# Screening crystals that contain arsenic for a target longitudinal speed of sound

One candidate at a time, the longitudinal speed of sound of 11 crystals that contain arsenic is calculated with PET-OMat-S in UPET 0.3.1 until one comes to 5.5 km/s within 0.1 km/s.

For each candidate, the volume per atom from earlier calculations is as follows.

```
candidate    structure  volume per atom (Å³)
GaAl3As4         Pm-3m                  18.9
Al4GaAs5          Imm2                  23.6
KNa2As         Heusler                  25.8
NbAs2             C2/m                  18.6
Al3Ga2As3N2         Cm                  17.8
Ga4BiSbAsP          Cm                  26.9
Al2In4As5P          P1                  26.8
B6Sb5As           P3m1                  17.6
AlGa4Sb3As2        R3m                  27.6
AlB3As2P2           Cm                  14.9
Al6Sb3As2P          Cm                  26.3
```

Earlier results for crystals that contain arsenic show that those with a larger volume per atom mostly have a lower longitudinal speed of sound, which guides the choice. First comes AlGa4Sb3As2. Its longitudinal speed of sound is 4.3 km/s. As the value is below the target, Al4GaAs5 is chosen next for its smaller volume per atom of 23.6 Å³. It yields 5.5 km/s. That matches the target of 5.5 km/s within the tolerance, so this is the crystal looked for, found after two runs.